# Finding a crystal with a target density among crystals of three elements

The task is to find which of 14 crystals of three elements has a density of 3.013 g/cm³, within 0.100 g/cm³. The density is calculated for one candidate at a time with MACE-MPA-0+D3(BJ) in MACE 0.3.16. Each candidate's mean atomic mass is known in advance. The values are:

| candidate | structure | mean atomic mass (u) |
|---|---|---|
| ZrHf3S8 | P2/m | 73.60 |
| Mg7SiN6 | Ibam | 20.16 |
| Ga2AsN | P3m1 | 57.09 |
| YInO3 | P3m1 | 50.34 |
| Ga2PN | Pmn2_1 | 46.11 |
| ZrSnO4 | P-42_1m | 45.66 |
| ZrSiO4 | P2_1/c | 30.55 |
| Zr3GeO8 | C2/m | 39.52 |
| SnSiO4 | Pmmm | 35.13 |
| NaTaO3 | cubic perovskite | 50.39 |
| GaAl3N4 | Pm-3m | 25.84 |
| Li2ReCl6 | R-3 | 45.87 |
| Ca4Bi2O | I4/mmm | 84.90 |
| Bi2Te2Se | R-3m | 150.43 |

Among crystals of three elements, a higher mean atomic mass has mostly gone with a higher density in earlier results, and the search uses this to choose the next candidate.

The search begins with SnSiO4, whose density is 5.684 g/cm³. The result is above the target. We move to a crystal with a lower mean atomic mass, Mg7SiN6 at 20.16 u, and obtain 3.012 g/cm³. Since this matches 3.013 g/cm³ within the tolerance, the search ends with this crystal.